The goal is a crystal with an ionisation energy of 4.927 eV. A deviation of up to 0.030 eV is accepted. There are 8 films that contain antimony to choose from. We calculate them one by one with PBEsol in VASP. All structures were first relaxed with r2SCAN. The calculations here used those structures.

For each candidate, the band gap is known from earlier work. The table collects these results.

```
candidate           crystal structure    film  band gap (eV)
GaSb(10-10)                  wurtzite  15.2 Å          0.394
Ga2SbAs(11-20)                   P3m1  10.6 Å          0.782
Al6SbAs3P2(010)                    Cm  12.1 Å          1.364
InSb(110)                 zinc blende   9.3 Å          0.708
PbSbAsO6(11-20)                  P312   7.8 Å          2.601
CdSiSbN(11-20)                   P3m1   5.9 Å          0.798
AlGa2In2Sb5(11-20)                R3m   9.0 Å          0.702
In6SbAs2P3(10-10)                P31m  19.5 Å          0.455
```

Earlier results for films that contain antimony show that those with a larger band gap mostly have a higher ionisation energy. This guides the choice of candidate.

We start with Al6SbAs3P2(010). The calculated ionisation energy is 5.260 eV. This is too high. So a crystal with a smaller band gap is next: CdSiSbN(11-20), with a band gap of 0.798 eV. It gives 4.915 eV. This crystal meets the target of 4.927 eV. No more candidates need testing.